### Crystals that contain titanium with a chosen Debye temperature

Target: a Debye temperature of 317 K, within 20 K. Candidates: 11 crystals that contain titanium. Method: PBEsol in Quantum ESPRESSO 7.5, one calculation at a time. Each candidate has a known volume per atom from earlier work. The values are these:

```
candidate     structure  volume per atom (Å³)
TiMo3            P4/mmm                 15.19
Mg3TiB8          P6/mmm                  9.12
MgTiIn2N4         P-6m2                 13.13
TiIrSb     half-Heusler                 18.97
TiWC               P3m1                 12.29
HfTi3N4           Pm-3m                  9.92
Ti2GaCu          P4/mmm                 14.38
TiSiO4             Pmmm                  9.17
TiPdSi            P-62m                 14.51
TiNbN2           P4/mmm                  9.95
TiAs          rock salt                 16.83
```

Among crystals that contain titanium, earlier results link the two properties. When the volume per atom is larger, the Debye temperature is mostly lower. The choice follows this.

1. Start with HfTi3N4. Result: 754 K.
2. The last result is too high. So a crystal with a larger volume per atom is next: TiMo3, with 15.19 Å³. It gives 400 K.
3. Linear estimate from the last two results: a volume per atom of about 16.43 Å³. The nearest remaining candidate is TiAs (16.83 Å³). Result: 434 K.
4. For TiAs the value went the wrong way. The rule of thumb failed here. The volume per atom is not the only factor. The search continues. Since the result is too high, the next candidate has a larger volume per atom. This is TiIrSb, with 18.97 Å³. Its result: 315 K.

The tolerance is met, so this is the crystal we wanted.